This search looks for the pressure that gives NaLaHf2O6 (P4/mmm) a band gap of 3.662 eV, within 0.006 eV. All runs use PBE in CP2K. The available settings are 0, 3, 6 and 9 GPa, and no others can be run.

We start at 9 GPa and get 3.700 eV. With the first run at one end of the range and its value too high, the remaining choices all lie on one side. Running 3 GPa gives 3.620 eV. From a straight line through the last two points, the target should be at roughly 6.1 GPa. At 6 GPa, the nearest setting, we get 3.662 eV. This is close enough to the target of 3.662 eV, which ends the search after three runs.

Here are all the runs described above, in the order we did them:

```
pressure (GPa)	band gap (eV)
9	3.700
3	3.620
6	3.662
```